Matching a target mean nearest-neighbour distance within crystals that contain nitrogen

The aim is to find which of 15 crystals that contain nitrogen has a mean nearest-neighbour distance of 1.78 Å within 0.02 Å. Calculations with PBEsol in GPAW 26.7.0 treat the candidates one after the other. The table below lists the mean atomic mass, which we know in advance for all candidates.

| candidate | mean atomic mass (u) |
|---|---|
| Ti2N2O (I4/mmm) | 27.95 |
| In2AsN (I-42d) | 79.64 |
| GaBPN (P3m1) | 31.38 |
| TaRuN (P4/nmm) | 98.68 |
| Co3N (P6_322) | 47.70 |
| ZrHf2TiN4 (C2/m) | 69.01 |
| Sr6TeCN2 (P4/mmm) | 69.33 |
| ZrNbN2 (P4/mmm) | 53.04 |
| TiNb7N8 (P2/m) | 50.64 |
| SiGeSnN4 (Pm) | 39.35 |
| Zr5SiN8 (I-4) | 42.59 |
| MoN (P-62m) | 54.98 |
| Zr3HfN4 (Pm-3m) | 63.52 |
| Al2In2AsN3 (Pm) | 50.07 |
| ZrTiN2 (P4/mmm) | 41.78 |

In earlier results for crystals that contain nitrogen, crystals with a higher mean atomic mass mostly show a larger mean nearest-neighbour distance. The search relies on this trend.

1. We start with MoN and obtain a mean nearest-neighbour distance of 2.02 Å.
2. Since the result is too high, the next candidate has a lower mean atomic mass. SiGeSnN4 (39.35 u) gives 1.82 Å.
3. From a straight line through the two most recent results, the target corresponds to a mean atomic mass of about 36.22 u. The closest remaining crystal is GaBPN (31.38 u), with a result of 1.78 Å.

With this result inside the tolerance, the search identifies this crystal and concludes after three runs.